Dependence of the volume per atom of GeSn3O8 (C2/m) on biaxial strain in the (001) plane

Using CHGNet 0.3.0+D3(BJ) in the chgnet package, we search for the biaxial strain in the (001) plane at which GeSn3O8 (C2/m) has a volume per atom of 11.84 Å³, to within 0.01 Å³. Calculations are available only at 0, +1, +2 and +3 %.

At 0 %, the first calculation yields 11.65 Å³.

It is known that stretching a crystal usually gives it more volume. As the result was too low, the search moved to +2 % and obtained 11.79 Å³.

From the last two runs, a linear estimate puts the target at about +2.7 %. The closest available setting is +3 %, which gives 11.84 Å³.

The result meets the target of 11.84 Å³ within the tolerance, ending the search after three runs.